**Search among sulfur-doped crystals for a given change in volume per atom**

A search is made among 13 sulfur-doped crystals for a change in volume per atom of −0.802 %, within 0.200 %. One candidate at a time is calculated, with MACE-MPA-0 in MACE 0.3.16. Earlier calculations give the following values of distance to the site's neighbours for the candidates.

\begin{tabular}{lrrr}
\hline
candidate & crystal structure & defect & mean distance to neighbours (Å) \\
\hline
TaNbN & P31m & S-doped, cell of 27 atoms & 2.3452 \\
CdTe & zinc blende & S-doped, cell of 32 atoms & 2.6227 \\
Sc5PN4 & R-3m & S-doped, cell of 40 atoms & 2.4435 \\
Ta2O5 & Cmmm & S-doped, cell of 42 atoms & 2.3014 \\
La2SeO2 & P-3m1 & S-doped, cell of 30 atoms & 3.0943 \\
Sn3Te2Se & P-3m1 & S-doped, cell of 24 atoms & 3.0291 \\
BaCd2P2 & P-3m1 & S-doped, cell of 30 atoms & 2.8450 \\
AlIn4As2P3 & R3m & S-doped, cell of 30 atoms & 2.6702 \\
Hf3CN2 & P-3m1 & S-doped, cell of 24 atoms & 2.4352 \\
Ni3O8 & R-3 & S-doped, cell of 33 atoms & 1.6127 \\
ZrN & NiAs type & S-doped, cell of 36 atoms & 2.5016 \\
NbN & WC type & S-doped, cell of 36 atoms & 2.3603 \\
Li7TaO6 & R3 & S-doped, cell of 56 atoms & 2.3078 \\
\hline
\end{tabular}

The choice was guided by earlier results for sulfur-doped crystals: where the distance to the site's neighbours is larger, the change in volume per atom is mostly smaller.

1. For S-doped Ta2O5, taken first, the change in volume per atom is 1.350 %.
2. The value lies above the target. A larger distance to the site's neighbours is therefore sought, and S-doped AlIn4As2P3, at 2.6702 Å, gives 0.013 %.
3. The last two results, joined by a straight line, point to a distance to the site's neighbours of about 2.8950 Å. Nearest among those left is S-doped BaCd2P2 (2.8450 Å), which gives 0.255 %.
4. Contrary to the rule of thumb, the value for S-doped BaCd2P2 lies further from the target. Evidently more than the distance to the site's neighbours matters. The search proceeds. Since the last value exceeds the target, a candidate with a larger distance to the site's neighbours is chosen. S-doped Sn3Te2Se (3.0291 Å) gives 0.743 %.
5. The rule of thumb fails for S-doped Sn3Te2Se: its result lies further from the target. The distance to the site's neighbours therefore does not decide alone. More candidates follow. Since the last value exceeds the target, a candidate with a larger distance to the site's neighbours is chosen. S-doped La2SeO2 (3.0943 Å) gives −0.747 %.

This crystal is the one sought, and the search ends.